We want to find, among 16 films that contain lead, one with a density of states near the Fermi level of 0.65 states/eV per atom give or take 0.02 states/eV per atom. Each candidate is calculated in turn using the unnamed code with r2SCAN.

Here is the mean nearest-neighbour distance for each candidate, as found in earlier calculations.

```
candidate          crystal structure                     film  mean nearest-neighbour distance (Å)
NaPb3(111)                Cu3Au type                    8.4 Å                                3.373
Si3Sn2Pb3(11-20)                P3m1                    6.6 Å                                2.667
ThPb(11-20)                     R-3m                    8.7 Å                                3.348
YScPb(100)                    I4/mmm                    9.0 Å                                3.116
Th2In3Pb3(111)                     –  11 Å, In at the surface                                3.295
Ge4Sn3Pb(100)                      –  11 Å, Pb at the surface                                2.705
Ti5Pb2Sb8(101)                     –  11 Å, Pb at the surface                                2.789
Th2Sn3Pb3(111)                     –  11 Å, Sn at the surface                                3.225
SiSn2Pb(010)                  P2_1/m                    6.7 Å                                2.701
Hf2Ge3Pb(100)                      –   8 Å, Pb at the surface                                2.742
Ba6Pd5Pb4O15(100)                  –  10 Å, Pb at the surface                                2.187
RhPb(10-10)                   P6/mmm                   16.4 Å                                2.748
Pb5S2O8(010)                       –   15 Å, S at the surface                                2.176
PbBi(110)                     P4/mmm                    5.0 Å                                3.205
ThPb3(111)                         –  11 Å, Pb at the surface                                3.283
YPb3(111)                 Cu3Au type                   14.1 Å                                3.241
```

Among films that contain lead, a larger mean nearest-neighbour distance has mostly gone with a higher density of states near the Fermi level in earlier results, and the search uses this to choose candidates.

First up is SiSn2Pb(010). The calculation gives a density of states near the Fermi level of 0.38 states/eV per atom.

The result is below the target. Next is YScPb(100), whose mean nearest-neighbour distance is larger at 3.116 Å, and it comes out at 1.29 states/eV per atom.

Going by a straight line through the last two points, the target should sit at a mean nearest-neighbour distance of about 2.824 Å. The best match still available is Ti5Pb2Sb8(101), with 2.789 Å. Its result is 0.56 states/eV per atom.

The search ends here without a match. Based on the results so far and the rule that guided the search, the wanted crystal should have a mean nearest-neighbour distance between 2.789 Å and 3.116 Å, but none of the untried candidates falls in that range. The closest result came from Ti5Pb2Sb8(101), at 0.56 states/eV per atom.